### Controlling the volume per atom of Nb4VN5 (I4/mmm) with the biaxial strain in the (100) plane

Using MACE 0.3.16 with MACE-MPA-0, we search for the biaxial strain in the (100) plane at which the volume per atom of Nb4VN5 (I4/mmm) equals 10.929 Å³ to within 0.020 Å³. Keep in mind that runs are possible at 0, +1, +2 and +3 % and at no other settings.

We start with +1 % and obtain 10.705 Å³. We know that stretching a crystal usually gives it more volume. With the current value too low, this points to +2 % as the next setting, and the run there gives 10.808 Å³.

By a linear estimate through the last two runs, the target lies near +3.2 %. The run at +3 %, the nearest available setting, gives 10.921 Å³. This value is close enough to the target, so the search is finished.